### How the Fermi velocity of NiCu3 (Cmmm) responds to pressure

The aim is to find the pressure at which the Fermi velocity of NiCu3 (Cmmm) reaches 5.81 ×10⁵ m/s, within 0.01 ×10⁵ m/s. Calculations with SCAN in VASP answer this. The crystal structures were relaxed beforehand with r2SCAN. The set of possible settings was limited to 0, 1.5, 3, 4.5 and 6 GPa.

The first run, at 0 GPa, gives 5.75 ×10⁵ m/s.
Since the first setting lies at one end of the range, a result that is too low leaves only one side open. The search moves to 1.5 GPa. This run gives 5.78 ×10⁵ m/s.
Fitting a straight line to the last two runs points to about 3.0 GPa. We take 3 GPa as the nearest option. The result is 5.81 ×10⁵ m/s.
The run at 3 GPa gives 5.81 ×10⁵ m/s, which is close enough to 5.81 ×10⁵ m/s. This concludes the search.

The table below lists all runs described above, in the order in which they were made.

| pressure (GPa) | mean Fermi velocity (×10⁵ m/s) |
|---|---|
| 0 | 5.75 |
| 1.5 | 5.78 |
| 3 | 5.81 |